## Finding a wanted band gap among crystals that contain magnesium

Among 12 crystals that contain magnesium, I wanted to find one with a band gap of 2.7 eV, allowing 0.2 eV. Rather than calculating all of them, I computed the band gap with HSE06 in VASP for one candidate after another. Before these calculations, I relaxed the structures with a different method, r2SCAN.

To guide the search, I use the mean atomic mass, which is known for all candidates and given below.

```
candidate    structure  mean atomic mass (u)
MgCd2Te3          Imm2                 105.3
MgCdO2           I-42d                  42.2
MgFe4NiO8          R3m                  31.0
Mg2SeS           P-4m2                  39.9
SrMg2Bi2         P-3m1                 110.8
Mg3ZnO4           Cmmm                  25.3
Mg4TiSnO8        F-43m                  28.0
Mg3Hg3Te5Se       P3m1                 116.0
MgZrS3              Cm                  42.3
MgGeSb2           R-3m                  85.1
Mg2TeSe          P-4m2                  63.8
BaMg2P2         I4/mmm                  49.6
```

My choice is guided by earlier results for crystals that contain magnesium, in which those with a higher mean atomic mass mostly show a smaller band gap.

1. I began with BaMg2P2, for which the band gap comes out as 1.3 eV.
2. Since the value falls short of the target, the next candidate should have a lower mean atomic mass. I chose Mg3ZnO4 (25.3 u) and obtained 5.3 eV.
3. On a linear estimate, the target corresponds to a mean atomic mass of about 41.1 u. Among the candidates not yet tried, MgCdO2 is closest with 42.2 u. Its result is 2.7 eV.

This is the crystal I was looking for, so the search ends here, after three runs.